Which of 12 crystals that contain tungsten has a density of states near the Fermi level of 0.50 states/eV per atom, within 0.01 states/eV per atom? The density of states near the Fermi level is calculated with WC in SIESTA, one candidate at a time. The crystal structures were relaxed beforehand with PBEsol.

Below, each candidate is listed with its known mean atomic mass.

```
candidate  structure  mean atomic mass (u)
TaWN2         Pmn2_1                 98.20
WMoC            P3m1                 97.27
WMo             R-3m                139.90
Ba2CuWO6       Fm-3m                 61.80
TiWBC            R3m                 63.63
TiWPC            R3m                 68.67
WMo3            Cmmm                117.92
AlRu2W       Heusler                103.24
AlWAsC          P3m1                 74.44
WMo             C2/m                139.90
W4GeC3         P-43m                105.50
Ti2WMoSi4       Pmm2                 60.98
```

For crystals that contain tungsten, earlier results link the mean atomic mass to the density of states near the Fermi level: where the mean atomic mass is higher, the density of states near the Fermi level is mostly higher. The choice of candidates follows this.

WMo (R-3m) comes first and gives a density of states near the Fermi level of 0.75 states/eV per atom. Too high, so the search moves to a lower mean atomic mass. WMoC, with 97.27 u, gives 0.46 states/eV per atom. The last two results, joined by a straight line, point to a mean atomic mass of about 103.15 u. AlRu2W, at 103.24 u, is the closest left and gives 0.98 states/eV per atom. A straight line through the last two results puts the target at a mean atomic mass of about 97.73 u. TaWN2 comes nearest among those left, at 98.20 u, and gives 0.50 states/eV per atom. This is the crystal that was looked for, and the search ends.